## BaSe (rock salt): matching a target band gap through the thickness of a film with (001) faces

The task was to find the thickness of a film with (001) faces that brought the band gap of BaSe (rock salt) to 1.798 eV, within 0.010 eV. Each run was a PBEsol calculation done in VASP. We restricted ourselves to 6.6, 9.8, 13.1 and 16.4 Å, because no calculations could be carried out at any other setting.

We began with a run at 13.1 Å, which gave 1.750 eV. That was too low. To learn which way the value changed, we ran a second calculation at 9.8 Å, which gave 1.793 eV. This was within the tolerance, so the search stopped here.